# Tuning the volume per atom of TiSiO4 (Cmmm) by biaxial strain in the (001) plane

Question: at which biaxial strain in the (001) plane does the volume per atom of TiSiO4 (Cmmm) reach 9.54 Å³, within 0.04 Å³? Answered by calculations with rigid-ion Morse in LAMMPS. Only the settings -3, -1.5, 0, +1.5 and +3 % are available for calculation.

Starting at 0 %: 9.37 Å³. Result so far: too low. Known relation: stretching a crystal usually gives it more volume. Next setting accordingly: +3 %. Value: 9.74 Å³. The last two runs, joined by a straight line, put the target near +1.4 %. Run at +1.5 %, the closest available: 9.55 Å³. This is within the tolerance, and the search ends.